Using PBE in VASP, I searched for the pressure at which the calculated density of InAuTeSe (P3m1) equals 7.403 g/cm³ to within 0.050 g/cm³. Calculations can be carried out only at the following settings: 0, 2, 4, 6 and 8 GPa.

The first run, at 8 GPa, gave 7.816 g/cm³.

It is known that pressure raises the density. As my value so far was too high, I moved to 6 GPa, where the calculation gave 7.601 g/cm³.

From a linear estimate through the last two points, the target should lie at roughly 4.2 GPa. I chose 4 GPa as the nearest available setting, which gave 7.370 g/cm³.

With this value inside the tolerance, I stopped the search after three runs in total.